Finding the share of As replaced by Sb that gives Al7As4P3 (C2) a target density

For Al7As4P3 (C2), the density should come to 3.33 g/cm³, within 0.02 g/cm³. Calculations with PBE in GPAW determine the share of As replaced by Sb needed. Calculations are available only at the following settings: 0, 25, 50, 75 and 100 %.

We start at 25 % and obtain 3.22 g/cm³. The value is below the target, but the direction is not yet known, so we try 75 %. This gives 3.45 g/cm³. From the last two runs, a linear estimate gives about 49 %. The closest available setting, 50 %, yields 3.34 g/cm³. This lies within the tolerance of the target, so the search ends after three runs.